## Sheets that contain phosphorus: a search on electron affinity

There are 8 sheets that contain phosphorus to choose from. We want one whose electron affinity is 4.75 eV, to within 0.02 eV. The electron affinity is calculated for each candidate in turn, with VASP 6.6.1 at the LAK level. We did not relax the structures again here. They had already been relaxed with PBEsol. Earlier calculations give the band gap of each candidate. The table below lists them.

| candidate | band gap (eV) |
|---|---|
| SnPHS3 | 2.479 |
| GeP | 2.271 |
| AlFeP2S6 | 0.584 |
| SiP | 2.467 |
| HgPSeS2 | 2.306 |
| SnPHSe3 | 1.685 |
| SnPHO3 | 4.426 |
| PbP | 0.894 |

Earlier results for sheets that contain phosphorus show a trend. Those with a larger band gap mostly have a smaller electron affinity. We use this to guide the choice.

The search begins with SiP, which gives 3.68 eV. Too low. We move to a smaller band gap and try PbP (0.894 eV). The result is 4.74 eV. This crystal matches the target within the tolerance. The search is done.